## Which biaxial strain in the (001) plane gives BaSrTi2O6 (Fm-3m) the minimum direct gap we want?

At which biaxial strain in the (001) plane does the minimum direct gap of BaSrTi2O6 (Fm-3m) reach 1.71 eV, within 0.01 eV? I answer this with PBE calculations in GPAW. I can only run the calculations at 0, +1.5, +3 and +4.5 %, so the answer must be picked from these settings.

I begin with 0 %, which yields 1.79 eV. My first run already used a setting at one end of the range, and its value came out too high. That leaves only settings on one side, so I try +1.5 % next. It gives 1.71 eV. That is close enough to 1.71 eV, and the search ends.